**Target mean nearest-neighbour distance in crystals of space group Pmm2 that contain ruthenium: candidate search**

8 crystals of space group Pmm2 that contain ruthenium are candidates. Goal: mean nearest-neighbour distance 2.545 Å within 0.005 Å. The mean nearest-neighbour distance of each is computed in turn with PBE in GPAW. For each candidate the mean atomic mass is known in advance:

| candidate | mean atomic mass (u) |
|---|---|
| Ru11Mo | 100.6 |
| ZnRuB4 | 34.9 |
| Al3Ru2W3 | 104.3 |
| NiCu2Ru | 71.7 |
| Ti3Al3Ru2 | 53.3 |
| PtRu3 | 124.6 |
| CuRu3 | 91.7 |
| Nb3Co3Ru5Mo | 88.1 |

Guide for the choice: in earlier results on crystals of space group Pmm2 that contain ruthenium, those with a higher mean atomic mass mostly had a larger mean nearest-neighbour distance. First candidate: Ru11Mo. Its mean nearest-neighbour distance is 2.656 Å. A candidate with a lower mean atomic mass should bring the value down. The next one is Nb3Co3Ru5Mo, whose mean atomic mass is 88.1 u, and it gives 2.644 Å. Above target. NiCu2Ru, whose mean atomic mass is lower at 71.7 u, gives 2.542 Å. With a target of 2.545 Å, this crystal meets the criterion, and no further crystals are needed.